### Finding the pressure that gives RbCl (rock salt) a chosen band gap

This section determines the pressure that brings the band gap of RbCl (rock salt) to 5.649 eV within 0.010 eV. The calculations use r2SCAN in VASP. Our calculations admit no settings other than 0, 0.5, 1 and 1.5 GPa.

A first calculation at 0 GPa returns 5.557 eV. The search begins at one end of the available settings. The result lies below the target, which points the search inward. The run with 0.5 GPa follows and gives 5.646 eV. The result is close enough to the target of 5.649 eV, so no further run is needed.